## Selection by longitudinal speed of sound among crystals of space group Immm

The aim is to find which of 11 crystals of space group Immm has a longitudinal speed of sound of 5.221 km/s, within 0.100 km/s. The longitudinal speed of sound is calculated for one candidate at a time with PBEsol in the unnamed plane-wave code. The mean nearest-neighbour distance of each candidate, known from earlier calculations, is listed in the following table.

| candidate | mean nearest-neighbour distance (Å) |
|---|---|
| SrZn2O3 | 2.10 |
| Mn3Fe6Si2Ge | 2.38 |
| VPd2 | 2.66 |
| Ti2SiGeO8 | 1.85 |
| Mg4ZnO5 | 2.10 |
| NiRh2 | 2.57 |
| Zr2AlSi2 | 2.57 |
| Zr2HfN3 | 2.25 |
| Ru3WO8 | 1.93 |
| VPt2 | 2.67 |
| La2TaN3O | 2.13 |

Earlier results for crystals of space group Immm show that a larger mean nearest-neighbour distance mostly goes with a lower longitudinal speed of sound. This tendency guided the choice of candidates. Starting with Ti2SiGeO8, the calculated value is 9.396 km/s. To lower the result, a candidate with a larger mean nearest-neighbour distance is selected: VPt2 (2.67 Å), giving 5.151 km/s. As the result lies within the tolerance, the search ended with this crystal.